Which of 11 crystals that contain tungsten has a formation energy of 0.5077 eV/atom, to within 0.1000 eV/atom? To find out, the formation energy is calculated for one candidate at a time with r2SCAN in GPAW 26.7.0. The candidates and their known values of mean atomic mass are these:

| candidate | structure | mean atomic mass (u) |
|---|---|---|
| ZrTiW2Si4 | Pmm2 | 77.4 |
| ZrWMoN3 | Cmc2_1 | 68.8 |
| Ta4WMo3N8 | C2/m | 81.7 |
| TaNb2WO8 | Cmm2 | 56.5 |
| BaWO4 | I4_1/a | 64.2 |
| IrRu5WMo | Amm2 | 122.2 |
| VW3 | Cmmm | 150.6 |
| WSn2 | P6_222 | 140.4 |
| TiWN2 | P-6m2 | 64.9 |
| PtWMoSi3 | Amm2 | 93.2 |
| Ta3Nb4W | Pmmm | 137.3 |

Earlier results for crystals that contain tungsten show that those with a higher mean atomic mass mostly have a higher formation energy as well, which helps to guide the choice. Beginning with ZrTiW2Si4, we obtain a formation energy of -0.2149 eV/atom. Since the value is below the target, a crystal with a higher mean atomic mass comes next. PtWMoSi3, whose mean atomic mass is 93.2 u, yields -0.0403 eV/atom. Joining the last two results with a straight line gives a mean atomic mass of about 142.8 u for the target, and among the remaining crystals WSn2 (140.4 u) lies nearest. Its result is 0.5599 eV/atom. With 0.5599 eV/atom, WSn2 hits the target of 0.5077 eV/atom, after three runs in total.